I search for the thickness of a film with (10-10) faces that gives ZnTe (wurtzite) a band gap of 3.659 eV (tolerance 0.030 eV), calculating with PBE0@PBE in GPAW. Structure relaxation was done earlier, with PBE. My calculations are restricted to 3.8, 7.5, 11.3 and 15.1 Å, so the answer has to come from those runs.

At 11.3 Å the first run gives 3.092 eV. The value is below the target, but one point is not enough to know which way to go. At 7.5 Å I get 3.256 eV.

Still short of the target in the same direction, so next is 3.8 Å. Result: 3.664 eV. That is within the tolerance, so I stop here after three runs.

Below is each run from the steps above, kept in the order I carried them out.

| thickness (Å) | band gap (eV) |
|---|---|
| 11.3 | 3.092 |
| 7.5 | 3.256 |
| 3.8 | 3.664 |